Dependence of the mean nearest-neighbour distance of Zn (hcp) on share of Zn replaced by Mg

The share of Zn replaced by Mg at which Zn (hcp) attains a mean nearest-neighbour distance of 3.048 Å, within 0.020 Å, is sought through calculations with PET-OMat-S in UPET. The runs are restricted to 0, 33.3, 83.3 and 100 %.

Initially, at 100 %, the value is 3.169 Å.

With the first run at the end of the range already too high, the remaining candidates lie on one side. Of these, 83.3 % comes next and gives 3.046 Å. The result matches the target of 3.048 Å within the tolerance, so the search ends after two runs.